Search for a wanted band gap among crystals of space group Pmm2 that contain oxygen

Out of 11 crystals of space group Pmm2 that contain oxygen, one with a band gap of 3.8 eV is wanted, within 0.1 eV. The band gap of each candidate is calculated separately, with r2SCAN in VASP 6.6.1.

The table below lists the formation energy of every candidate, taken from earlier calculations.

| candidate | formation energy (eV/atom) |
|---|---|
| Ca2CdGeO5 | -2.1699 |
| Ba3HfTi2O9 | -3.5478 |
| TlW2BiO6 | -1.5319 |
| HfTi2Pb3O9 | -2.6677 |
| TiNbPb2O6 | -2.4162 |
| WSiO4 | -2.3082 |
| BaZr2PbO6 | -3.2004 |
| Sc2NbPb4BiO12 | -2.1640 |
| MgZnO2 | -2.2763 |
| KGaSeO | -1.2872 |
| Zr3TiO8 | -3.6152 |

Since earlier results for crystals of space group Pmm2 that contain oxygen mostly pair a higher formation energy with a smaller band gap, the formation energy of each candidate serves as a guide to its band gap.

The search begins with KGaSeO. Its band gap is 0.0 eV.

Since the value is too low, the next choice is BaZr2PbO6, with a lower formation energy of -3.2004 eV/atom. The result is 3.9 eV.

BaZr2PbO6 meets the target with 3.9 eV, after two runs.